This section searches 11 crystals that contain zirconium for a crystal with an effective electron mass of 0.35 mₑ, to within 0.02 mₑ. Each candidate in turn is calculated in GPAW 26.7.0 with RPBE. The structures used here are those obtained from a preceding relaxation with PBEsol. Earlier calculations give the minimum direct gap of each candidate, as listed in the following table.

```
candidate,structure,minimum direct gap (eV)
KCaZrTaO6,F-43m,2.83
ZrGeO4,Pc,3.68
ZrHfO4,Pc,3.96
Ba2ZrHfO6,Fm-3m,3.44
KCaZrBiO6,F-43m,1.83
ZrSnSe4,I-4,1.08
ZrSi2GeO8,I-4m2,1.61
KCaZrNbO6,F-43m,2.46
ZrHf3Se8,P-42m,0.50
ZrHf2SnO8,Pmm2,3.05
ZrZnAl2N4,Pm,2.53
```

Earlier results for crystals that contain zirconium show that those with a larger minimum direct gap mostly have a larger effective electron mass. This trend guides the choice of candidates.

For KCaZrTaO6, the first candidate, the calculation gives 0.48 mₑ. Since the value exceeds the target, the search moves to KCaZrNbO6, whose minimum direct gap of 2.46 eV is smaller. Its result is 0.49 mₑ. With KCaZrNbO6, the result departs from the target rather than approaching it. This shows that the minimum direct gap is not all that matters, and the search continues. Being too high, the value points to a smaller minimum direct gap. Accordingly, KCaZrBiO6 (1.83 eV) is calculated next, giving 0.35 mₑ. That matches the target of 0.35 mₑ within the tolerance, so this is the crystal that was looked for.